For 9 crystals that contain aluminium, the density is computed one by one with revPBE using SIESTA, until a value of 5.272 g/cm³ within 0.100 g/cm³ is found.

For each candidate, the mean atomic mass is available in advance, as shown below.

| candidate | structure | mean atomic mass (u) |
|---|---|---|
| Al8Ag2PtRu | C2 | 60.6 |
| Al8As4P3N | R3m | 38.9 |
| InAlN2 | P-4m2 | 42.5 |
| Al4NiCu2Pt | Pmm2 | 61.1 |
| Nb3AlC2 | P6_3/mmc | 55.0 |
| Al8Ni2PtRu | C2 | 52.4 |
| AlIn4Sb2N3 | R3m | 77.2 |
| MgAl2C2 | P-3m1 | 20.5 |
| AlCu | R-3m | 45.3 |

Earlier results for crystals that contain aluminium show that a higher mean atomic mass mostly goes with a higher density. This is used to guide the choice of candidates. Starting with Al8As4P3N, the result is 3.075 g/cm³. As the value lies below the target, Al4NiCu2Pt is selected, having a higher mean atomic mass of 61.1 u. It gives 7.490 g/cm³. By a straight line through the last two points, the target lies near a mean atomic mass of 49.9 u. Al8Ni2PtRu, with 52.4 u, comes closest and gives 5.648 g/cm³. The value exceeds the target. Next, AlCu is chosen for its lower mean atomic mass (45.3 u), and 5.369 g/cm³ is obtained. The target, 5.272 g/cm³, is met by this crystal, which is therefore the one sought.